**Which of the crystals that contain arsenic has the minimum direct gap we want**

Here's the question. We have 14 crystals that contain arsenic. Which one has a minimum direct gap of 4.19 eV, within 0.10 eV? We calculate the minimum direct gap with PBE in CP2K, one candidate at a time. The structures weren't relaxed with the same method. That was done beforehand with r2SCAN. Here's the mean atomic mass of each candidate. That part is known already.

| candidate | mean atomic mass (u) |
|---|---|
| Al4Sb3As (Amm2) | 69 |
| Tl2SnAs2S6 (P-3) | 79 |
| Cs2RbAsBr6 (Fm-3m) | 91 |
| TaNb2AsO10 (Pm) | 43 |
| AlIn2As3 (Pm) | 80 |
| Y2Mg3As4 (P-43m) | 61 |
| In7As2P5 (C2) | 79 |
| Sc2AsPO8 (I-4m2) | 27 |
| Al4As3P (Pmm2) | 45 |
| Al3Ga3Sb2As4 (Cm) | 69 |
| LiMgAs (half-Heusler) | 35 |
| Al2InAs2P (I-4m2) | 58 |
| Al3Ga4As7 (Cm) | 63 |
| Al3SbAs2 (P3m1) | 59 |

We look at earlier results for crystals that contain arsenic. Those with a higher mean atomic mass mostly show a smaller minimum direct gap. So we choose with that in mind.

The first run is Cs2RbAsBr6, and it gives 2.88 eV. Below target. Next is Al4Sb3As, whose mean atomic mass is lower, at 69 u. We get 0.48 eV. With Al4Sb3As we drifted away from the target. So there's more to it than the mean atomic mass. Let's continue. Being too low, the result led to the choice of Sc2AsPO8, a crystal with a lower mean atomic mass of 27 u, which yielded 4.16 eV. That matches 4.19 eV. This is the one. It took three runs.